In this exercise, the share of Li replaced by Cu is varied until the maximum gap near the Fermi level of LiNbO3 (R3c) lies within 0.5 eV of 3.0 eV. The maximum gap near the Fermi level is calculated with r2SCAN+D3(BJ) in the unnamed plane-wave code. For this exercise, the available settings are limited to 0, 7.14, 12.5 and 25 %.

At 0 %, the first run gives 4.0 eV.

Since the starting setting was an extreme one and its result came out too high, the search can only move in one direction. Trying 12.5 % gives 1.6 eV.

Drawing a straight line through the last two results gives an estimate of about 5.2 %. We run at 7.14 %, the nearest available setting, and get 1.7 eV.

Since 3.0 eV lies between the results for the adjacent settings 0 % and 7.14 %, and neither is within the tolerance, no available setting fits. The best we can report is 0 %, giving 4.0 eV. Linear interpolation between the two suggests about 3.1 %.